## The strain along [010] under uniaxial stress at which Fe3Co5B4 (Amm2) reaches a desired density

At which strain along [010] under uniaxial stress does the density of Fe3Co5B4 (Amm2) reach 7.856 g/cm³, within 0.005 g/cm³? Calculations with PET-OMat-S in UPET answer this. We can compute the crystal only at 0, +1, +2 and +3 %.

We start at +2 % and obtain 7.889 g/cm³. So far the result is too high, and physics points the way: stretching a crystal usually lowers its density. The search therefore tries +3 % and obtains 7.854 g/cm³.

That is within the tolerance, so the search stops here. Between the runs, an interpolation puts the exact target of 7.856 g/cm³ at about +2.94 %.